Calculations with LDA in GPAW 26.7.0 are used to find the thickness of a film with (11-20) faces at which the ionisation energy of Zn2SeS (P3m1) comes to 6.11 eV, within 0.01 eV. For this question the available settings are 3.8, 5.8, 7.7 and 9.6 Å. No other values can be computed.

Starting at 5.8 Å, the calculation gives 6.14 eV. This lies above the target. To see which way the value moves, a second run is made at 7.7 Å, which gives 6.11 eV. This meets the target of 6.11 eV within the tolerance, and no further runs are needed.